# Tuning the lattice parameter c of Ta2C (CdI2 type) by pressure

For Ta2C (CdI2 type), the pressure is varied until the lattice parameter c comes to 4.878 Å within 0.002 Å. Method: MACE-MPA-0, program: MACE 0.3.16. Only the settings 0, 3, 6 and 9 GPa are available for calculation.

The search begins at 0 GPa, which gives 4.893 Å. Result so far: too high. It is known that pressure usually shortens the lattice parameters. Accordingly, 6 GPa was run next and gave 4.866 Å.

By a straight line through the two latest results, the target lies at about 3.3 GPa. The run at 3 GPa, nearest to it, gives 4.879 Å. This falls within the tolerance, so no further settings were tried.